Calculations with LDA in Quantum ESPRESSO were run to find the strain along [001] under uniaxial stress that brought the volume per atom of TiNiSi (half-Heusler) to 13.77 Å³ within 0.01 Å³. Only the settings -1.2, 0, +1.2 and +2.4 % were available for runs.

At 0 %, the initial run yielded 13.63 Å³. It was known that stretching a crystal usually gives it more volume. As the current value was too low, the search moved to +1.2 %, which gave 13.71 Å³. A linear estimate from the last two results put the target at about +2.1 %. The run was made at +2.4 %, the closest setting, and gave 13.78 Å³. That value lay within the tolerance, and the search was closed.